For SnSe (Pnma), the biaxial strain in the (100) plane is changed until the density is 6.114 g/cm³, within 0.020 g/cm³. All runs are done with rev-vdW-DF2 in VASP 6.6.1. Only the values -2.4, -1.2, 0, +1.2 and +2.4 % can be sampled in the calculations.

The starting point is 0 %. It gives 6.000 g/cm³. The last value was too low. It is known that stretching a crystal usually lowers its density. This points to −1.2 % as the next setting. The run gave 6.115 g/cm³. At −1.2 %, the value is 6.115 g/cm³. This meets the target of 6.114 g/cm³. The search took two runs. Between the runs, an interpolation puts the exact value of 6.114 g/cm³ at about −1.19 %.